The goal is to find the biaxial strain in its plane at which the film height of CdH2O2 (single layer) comes to 4.10 Å, give or take 0.01 Å. The tool for this is PBEsol, run in SIESTA. The calculations could be run only at -2, -1, 0, +1 and +2 %.

We start at 0 %. The result is 4.14 Å.
The result lies above the target. A second run, at +2 %, is needed to find the direction. It yields 4.07 Å.
Following a straight line through the last two points leads to about +1.1 %. The nearest setting on offer is +1 %, and it yields 4.10 Å.
This result is close enough to the target of 4.10 Å. The search is over after three runs.

The table below lists every run described above, in the order in which it was made.

\begin{tabular}{lr}
\hline
strain (\%) & height (Å) \\
\hline
0 & 4.14 \\
2 & 4.07 \\
1 & 4.10 \\
\hline
\end{tabular}